Finding the biaxial strain in the (10-10) plane that gives ZnSe (wurtzite) a target band gap

The target is a band gap of 0.947 eV for ZnSe (wurtzite), within 0.020 eV. We calculate with PBE in GPAW to locate the biaxial strain in the (10-10) plane that gives it. Runs are available at -2.4, -1.2, 0, +1.2 and +2.4 % and at no other setting.

The first run, at 0 %, gives 1.212 eV. Since the value exceeds the target and one run gives no direction, we add a run at -1.2 %. It returns 1.246 eV. The wrong direction, then. A run on the other side, at +1.2 %, returns 1.082 eV. The linear estimate from the last two runs points to about +3.2 %, so we run at +2.4 %, the closest available setting. It yields 0.954 eV. The value is close enough to the target, so the search concludes after four runs.